# On the pressure at which BaClF (P4/nmm) attains a set volume per atom

For BaClF (P4/nmm), the pressure is varied until the volume per atom equals 22.121 Å³ within 0.090 Å³. All runs use r2SCAN in VASP. Calculations are possible at 0, 1.5, 3 and 4.5 GPa and at no other setting.

A first run at 0 GPa gives 23.325 Å³.

So far the result is too high. It is known that pressure lowers the volume per atom. The next setting was therefore 3 GPa, which gave 22.070 Å³.

This is within the tolerance of the target, and the search ends.

Exactly 22.121 Å³ would be expected at about 2.88 GPa, interpolating between runs.